Search over strain along [1-100] under uniaxial stress for a wanted band gap of Ga3As2P (P3m1)

Which strain along [1-100] under uniaxial stress gives Ga3As2P (P3m1) a band gap of 0.561 eV within 0.005 eV? Runs with PBEsol in VASP 6.6.1 answer this. Runs are possible only at -3, -2, -1 and 0 %.

At 0 %: 0.669 eV.

-2 % is tried next, as the first run, made at the outermost setting, came out too high and left settings on one side only. Result: 0.650 eV.

Still short of the target after a step the right way. At -3 %, further on, the result is 0.563 eV.

That matches 0.561 eV within tolerance, and the search stops here, after three runs.